An electron affinity of 4.313 eV, to within 0.080 eV, is sought among 14 films with (110) faces. One candidate at a time is calculated with PBE+D3 in GPAW 26.7.0. The crystal structures were relaxed beforehand with PBEsol.

Earlier calculations have given the band gap for every candidate. These values are collected below.

| candidate | crystal structure | film | band gap (eV) |
|---|---|---|---|
| InAs(110) | zinc blende | 4.3 Å | 1.54 |
| Zn3TeSe2(110) | – | 12 Å, Te at the surface | 1.50 |
| InCuSe2(110) | I-42d | 8.2 Å | 0.68 |
| CdO(110) | zinc blende | 5.4 Å | 0.79 |
| ZnCl2(110) | I-42d | 5.8 Å | 4.36 |
| CdTe(110) | zinc blende | 11.5 Å | 1.36 |
| HgS(110) | zinc blende | 18.7 Å | 0.28 |
| ZnSnSbAs(110) | – | 9 Å, As at the surface | 0.31 |
| MgO(110) | rock salt | 17.9 Å | 2.20 |
| SnC(110) | zinc blende | 8.9 Å, H-capped | 1.83 |
| Cd2SeS(110) | P4/mmm | 5.5 Å | 0.78 |
| ZnSnP2(110) | I-42d | 7.9 Å | 0.68 |
| Si2N2O(110) | Cmc2_1 | 9.4 Å | 3.67 |
| MgSiAs2(110) | I-42d | 12.6 Å | 0.97 |

The choice is guided by earlier results for films with (110) faces, in which the electron affinity is mostly smaller where the band gap is larger.

A first calculation is made for Zn3TeSe2(110), giving 3.519 eV. Too low a value calls for a smaller band gap, and ZnSnSbAs(110), with 0.31 eV, is calculated next, yielding 4.414 eV. The value exceeds the target. Next, ZnSnP2(110) is chosen for its larger band gap (0.68 eV), and 4.471 eV is obtained. The result for ZnSnP2(110) moved away from the target, contrary to the rule of thumb, so the band gap is evidently not the only factor. The search is continued. Since the result is too high, a larger band gap is required. The candidate CdO(110) (0.79 eV) gives 4.734 eV. Contrary to the rule of thumb, the result for CdO(110) moved away from the target. The band gap is therefore not a sufficient guide, and the search is continued. As the value lies above the target, CdTe(110) is selected, having a larger band gap of 1.36 eV. It gives 3.860 eV. By a straight line through the last two points, the target lies near a band gap of 1.06 eV. MgSiAs2(110), with 0.97 eV, comes closest and gives 4.265 eV. This is the crystal that was sought, and the search ends after six runs.